Search over pressure for ScBO3 (R-3c). Target lattice thermal conductivity at 300 K: 15.86 W/(m K) ± 0.07 W/(m K). Method PBEsol, program VASP 6.6.1. Only 0, 1.5, 3 and 4.5 GPa are open for calculation.

The starting run, at 0 GPa, yields 15.15 W/(m K). Starting at an end of the range gave a value that was too low. That leaves settings on one side only. The next run uses 3 GPa and gives 16.04 W/(m K). Target bracketed by 0 GPa and 3 GPa. At 1.5 GPa, in between, the result is 15.70 W/(m K). Between 1.5 GPa and 3 GPa there is no further setting, and neither hits 15.86 W/(m K) within tolerance. Best result: 1.5 GPa, at 15.70 W/(m K). Interpolating linearly between the two gives about 2.2 GPa for the target.